**Crystals that contain phosphorus screened for a prescribed band gap**

The aim is to identify which of 9 crystals that contain phosphorus has a band gap of 3.6 eV within 0.1 eV. Candidates are calculated one after another with PBE0 in VASP. Prior to these calculations, all structures were relaxed with PBE.

The mean atomic mass of each candidate is already known and is listed in the following table.

| candidate | mean atomic mass (u) |
|---|---|
| B4PN3 (P-43m) | 14.5 |
| Ga3AsP2 (I-4m2) | 57.7 |
| Al5BP6 (P31m) | 27.6 |
| Al6SbAs3P2 (Cm) | 47.5 |
| Al2Ga3P5 (I-4m2) | 41.8 |
| In2SbP (P-4m2) | 95.6 |
| K5Sr2P3 (Fmmm) | 46.4 |
| Al6SbAsP4 (Cm) | 40.2 |
| RbBa2PCl2 (P-6m2) | 77.0 |

In earlier results for crystals that contain phosphorus, the band gap is mostly smaller when the mean atomic mass is higher. The selection of candidates is based on this. A first calculation is made for Ga3AsP2, yielding 2.6 eV. This result is below the target, so a crystal with a lower mean atomic mass is taken next: B4PN3, whose mean atomic mass is 14.5 u. It gives 3.6 eV. This is within the tolerance around the target of 3.6 eV, so this crystal is the one sought. The search is ended after two runs.